## Finding a crystal with a given transverse speed of sound among crystals of space group P-3m1

Here the task was to find, among 13 crystals of space group P-3m1, a crystal with a transverse speed of sound of 3.343 km/s (tolerance 0.100 km/s). We worked through them one by one with MACE-MPA-0 calculations in MACE.

Earlier calculations had already given us the volume per atom of all the candidates. They are listed here.

| candidate | volume per atom (Å³) |
|---|---|
| LuScTi2O6 | 12.07 |
| Sr3SO2 | 20.71 |
| MgNiO2 | 9.68 |
| Ba3ZrSn2O9 | 14.90 |
| LiNiSn2 | 20.47 |
| Pb3SeS2 | 28.25 |
| VWAs2 | 15.52 |
| Ti2NbN3 | 9.96 |
| Li2ZrN2 | 10.38 |
| In2Au2Sn | 24.66 |
| ScIn2N3 | 12.50 |
| ScAlCu2O4 | 11.75 |
| Zr3HfV2N6 | 11.28 |

For crystals of space group P-3m1, earlier results suggested that when the volume per atom was larger, the transverse speed of sound was mostly lower. That steered the choice. The search began with LiNiSn2, at 1.843 km/s. To bring the value up, the next pick had a smaller volume per atom. It was ScIn2N3, whose volume per atom was 12.50 Å³, and the result was 3.663 km/s. We drew a straight line through the last two points, which hit the target at a volume per atom of about 13.90 Å³. The closest remaining candidate was Ba3ZrSn2O9 (14.90 Å³), and it came out at 3.543 km/s. That was too high, so the next crystal had a larger volume per atom. It was VWAs2, with 15.52 Å³, and it gave 3.410 km/s. So this was the crystal we had been looking for.